Choosing the pressure for a target lattice parameter a in SrO (rock salt)

We want to know at what pressure the lattice parameter a of SrO (rock salt) comes to 5.066 Å, give or take 0.010 Å. To find out, we run SevenNet-0+D3(BJ) in SevenNet. Calculations are limited to this set: 0, 5, 10 and 20 GPa.

The first run, at 0 GPa, gives 5.162 Å. The result so far is too high. Since pressure usually shortens the lattice parameters, the next run uses 10 GPa, which gives 4.997 Å.

Fitting a straight line to the last two points gives about 5.8 GPa. The closest setting we can use is 5 GPa, with a result of 5.073 Å. This value is close enough to the target, and we stop after three runs.